For PbS (CsCl type), I searched for the volume per atom that gives a pressure of 1.2 GPa within 0.3 GPa, using PBE0 in VASP. There are no runs outside 22.924, 23.411, 24.387, 25.362 and 25.85 Å³, so intermediate settings cannot be checked.

A first run at 24.387 Å³ yields -1.4 GPa. The last value is too low, and a smaller volume means a higher pressure. The next setting is therefore 22.924 Å³, with a result of 1.1 GPa. This meets the target within the tolerance. Total: two runs.